Among 10 crystals that contain silicon, a crystal with a formation energy of −1.85 eV/atom, within 0.07 eV/atom, was sought by calculating the formation energy of one candidate after another with RPBE in the unnamed code. For each candidate, the mean nearest-neighbour distance had already been calculated. These values are as follows.

```
candidate,mean nearest-neighbour distance (Å)
SnSiO4 (Cmmm),1.8667
NiSi2 (fluorite),2.3718
Ta3Co3SiGe2 (P-6),2.4606
WSiO4 (Cmmm),1.8405
Ni3RuSi8 (Pm-3m),2.3836
TiSi2 (fluorite),2.5961
Co4SiGe (P-6m2),2.3444
CoSi2 (fluorite),2.3338
SiGeO4 (Cmmm),1.8355
Ti3Co3SiGe2 (P-6),2.4385
```

In earlier results for crystals that contain silicon, the mean nearest-neighbour distance and the formation energy mostly rise together, and this relation guided which candidate came next.

A calculation for SnSiO4, the first candidate, yields −1.76 eV/atom. Too high a value calls for a smaller mean nearest-neighbour distance, so SiGeO4, with 1.8355 Å, follows and gives −1.84 eV/atom. Its result meets the target of −1.85 eV/atom within the tolerance, which identifies it as the crystal sought.